### Tuning the volume per atom of Mg10InTl (C2) by biaxial strain in the (001) plane

For Mg10InTl (C2), we search for the biaxial strain in the (001) plane that gives a volume per atom of 22.61 Å³ within 0.01 Å³. The runs use PBE in VASP 6.6.1. Calculations are available only at -3.6, -2.4, -1.2 and 0 %.

Run one uses 0 % and gives 23.15 Å³. So far the value is too high. The next setting is -2.4 %, chosen because stretching a crystal usually gives it more volume. It gives 22.64 Å³. The value moved the right way but not far enough. Going on to -3.6 % gives 22.59 Å³. Between the neighbouring settings -3.6 % and -2.4 %, the result passes through the target of 22.61 Å³. Neither setting is within the tolerance. The nearest result is 22.59 Å³ at -3.6 %. By linear interpolation, the target would be reached at about -3.1 %.

A full list of the runs, in order, is given below.

| strain (%) | volume per atom (Å³) |
|---|---|
| 0 | 23.15 |
| -2.4 | 22.64 |
| -3.6 | 22.59 |